## Finding the thickness of a film with (110) faces that gives AlGaCo2 (P4/mmm) a chosen density of states near the Fermi level

For AlGaCo2 (P4/mmm), the question is which thickness of a film with (110) faces brings the density of states near the Fermi level to 0.933 states/eV per atom within 0.050 states/eV per atom. Calculations with PBE in VASP were used to find out. Because the available runs cover just 4.1, 6.1, 8.1 and 10.1 Å, the question can only be answered to the resolution of these settings.

Starting at 4.1 Å gives a value of 1.557 states/eV per atom.

The first run used the setting at one end of the available range, and the value it gave was too high. This meant that only the settings on one side of it were left to try, so the next run used 8.1 Å, which gave 0.768 states/eV per atom.

The results at 4.1 Å and 8.1 Å are on either side of the target, so 6.1 Å was chosen next. This gives 0.942 states/eV per atom.

As this falls within the tolerance, no further runs were needed.